Which of 10 crystals that contain oxygen has a longitudinal speed of sound of 6.869 km/s, within 0.090 km/s? We answer this by calculating one candidate at a time with MACE-MPA-0 in MACE 0.3.16.

Previous calculations provide the volume per atom of all candidates, and we summarise them in the table that follows.

```
candidate            volume per atom (Å³)
Cd4SiGeSn2O12 (R-3)                11.346
Ge2CO6 (C2)                        11.737
MgZn3Cd2O6 (Cm)                    13.747
ZnAlGa3CdO8 (R3m)                  11.089
Si4GeSn2PbO16 (Cm)                 10.133
Zr2HfSiO8 (Pmmm)                   11.926
MgAlInO4 (Imma)                    11.486
ZrTi2Pb3O9 (Cmm2)                  14.809
Lu3GaO6 (R3)                       12.654
Y2O3 (P-3m1)                       13.863
```

Earlier results for crystals that contain oxygen show that those with a larger volume per atom mostly have a lower longitudinal speed of sound. This guides the choice of the next candidate.

For MgZn3Cd2O6, the first candidate, the longitudinal speed of sound is 5.205 km/s. Since we are below the target, we move to a smaller volume per atom. MgAlInO4, at 11.486 Å³, gives 7.380 km/s. Joining the two latest results by a straight line, we expect the target near a volume per atom of 12.017 Å³. We take Zr2HfSiO8, whose volume per atom of 11.926 Å³ is nearest, and obtain 7.016 km/s. That is too high, so a crystal with a larger volume per atom is next: Lu3GaO6, with a volume per atom of 12.654 Å³. It gives 5.242 km/s. Here the search is closed with a negative result. The wanted crystal, aimed at 6.869 km/s, should have a volume per atom from 11.926 Å³ to 12.654 Å³, judging by the guiding rule and the data at hand. No untried candidate has a volume per atom there. Of all four runs, the one closest to the goal gave 7.016 km/s for Zr2HfSiO8.